Which of these 10 crystals that contain cobalt has a maximum atomic spin moment of 1.55 μB, give or take 0.10 μB? One candidate at a time, AM05 calculations in VASP 6.6.1 answer that. The crystal structures had been relaxed with r2SCAN before these calculations.

For each candidate, the density of states near the Fermi level is available from earlier calculations:

```
candidate,DOS within 0.2 eV of the Fermi level (states/eV per atom)
BaSrCo2O6 (P4/mmm),0.7
MnCo5Pt2 (I4/mmm),1.3
BaCo2As2 (I4/mmm),0.7
Co3Ni4Cu3 (P3m1),1.0
BaSrCo2O6 (P-6m2),0.5
SrCo2As2 (I4/mmm),0.7
TiCoF6 (Fm-3m),0.8
CoCu4 (R-3m),0.6
MnCo5Ni2 (I4/mmm),1.2
MnCo5Pd2 (I4/mmm),1.1
```

The choice is guided by a trend seen in earlier results for crystals that contain cobalt: a higher density of states near the Fermi level mostly goes with a larger maximum atomic spin moment.

I began with BaSrCo2O6 (P4/mmm) and got a maximum atomic spin moment of 1.90 μB. To bring the value down, CoCu4 is next, as its density of states near the Fermi level is lower (0.6 states/eV per atom). The result is 1.56 μB. Close enough: this is the crystal that was wanted.